### Finding the biaxial strain in its plane at which GaS (single layer) reaches a target band gap

For GaS (single layer), we look for the biaxial strain in its plane that brings the band gap to 3.95 eV, within 0.05 eV. The runs are done with PBE0@PBE in GPAW 26.7.0. All calculations start from structures that had been relaxed with PBE. Runs can only be done at 0, +1.5, +3 and +4.5 %. Nothing in between is available.

The first run, at +4.5 %, gives 2.91 eV. Run 1 was at an end of the available range. The value was too low. The search continues on the one remaining side. Setting +3 % gives 3.26 eV. Joining the last two results by a straight line gives about 0.0 % for the target. At 0 %, the nearest setting, the result is 3.94 eV. The target of 3.95 eV is met within the tolerance, and the search finishes after three runs.